The question was which of 12 crystals of space group P4/mmm has a mean nearest-neighbour distance of 2.475 Å, within 0.020 Å. The mean nearest-neighbour distance had to be calculated with PET-OMat-S in UPET for one candidate at a time.

For all candidates the mean atomic mass was already available, as follows:

| candidate | mean atomic mass (u) |
|---|---|
| IrRu | 146.6 |
| Ti2MnFe | 51.6 |
| Li2IBr | 55.2 |
| VPt | 123.0 |
| CoW | 121.4 |
| MnFeNi5Pt | 74.9 |
| Fe4Co3Pd | 63.3 |
| CsHg4As3 | 145.0 |
| NiCu5 | 62.7 |
| MnFe3Pt2 | 102.1 |
| CuRu2 | 88.6 |
| BaHfTi2O6 | 50.8 |

To choose the next candidate, I relied on earlier results for crystals of space group P4/mmm: those with a higher mean atomic mass mostly show a larger mean nearest-neighbour distance.

For IrRu, the first candidate, the result was 2.712 Å. The result being too high, the next candidate was MnFe3Pt2, which has a lower mean atomic mass (102.1 u). It gave 2.581 Å. A linear estimate from the last two results gives a mean atomic mass of about 66.1 u. The closest remaining candidate is Fe4Co3Pd, with 63.3 u, which gave 2.467 Å. This crystal is therefore the one sought, found after three runs.